### Finding the pressure at which Si2SnC (Pmm2) reaches the wanted Fermi velocity

At which pressure does the Fermi velocity of Si2SnC (Pmm2) come to 8.84 ×10⁵ m/s, within 0.02 ×10⁵ m/s? We answer this with PBEsol calculations in SIESTA. The structures used here had been relaxed with PBE. Runs are possible only at 0, 3, 6, 9 and 12 GPa.

The first result, at 0 GPa, is 8.56 ×10⁵ m/s.

Since the first run, at an extreme setting, came out too low, settings on only one side are left. Next: 6 GPa, giving 8.83 ×10⁵ m/s.

This is close enough to the target, and the search ends after two runs.